**Finding the pressure that gives Ni (I4/mmm) a chosen lattice parameter c**

For Ni (I4/mmm), the lattice parameter c depends on the pressure. The search seeks a lattice parameter c of 2.4828 Å, within 0.0010 Å. The calculations use VASP with AM05. Calculations are available only at 0, 2, 4 and 8 GPa.

The first run is made at 0 GPa. The result is 2.5028 Å.
So far the value was too high. The search moved to 4 GPa because pressure usually shortens the lattice parameters. This run gave 2.4921 Å.
A linear estimate from the last two runs puts the target near 7.5 GPa. The closest setting is 8 GPa, which gives 2.4824 Å.
The search ends at 8 GPa. The value there is 2.4824 Å, which meets the target.